### Looking through crystals of space group Cm for the right maximum atomic spin moment

The aim here is to find, among 9 crystals of space group Cm, one with a maximum atomic spin moment of 1.89 μB to within 0.10 μB. Each candidate gets its own PBEsol calculation in Quantum ESPRESSO 7.5, one after the other. The table below collects the volume per atom of each candidate, taken from earlier calculations.

```
candidate   volume per atom (Å³)
NaTiV2O6                  11.918
FeCoNi4Pt3                12.172
CdCoSe2                   23.154
VW2MoO10                  12.765
Co2Ni                     10.377
CoNi2Ag3                  13.812
MnCdTe2                   31.829
MnZnTe2                   28.638
MnHgTe2                   31.922
```

Previous calculations on crystals of space group Cm show a pattern: where the volume per atom is larger, the maximum atomic spin moment is mostly larger as well. This steers our choice.

We began with MnCdTe2, whose maximum atomic spin moment comes out at 4.12 μB. That is too high, so we moved to a crystal with a smaller volume per atom: CoNi2Ag3, at 13.812 Å³. It gives 1.83 μB. This is the one we were looking for, found after two runs.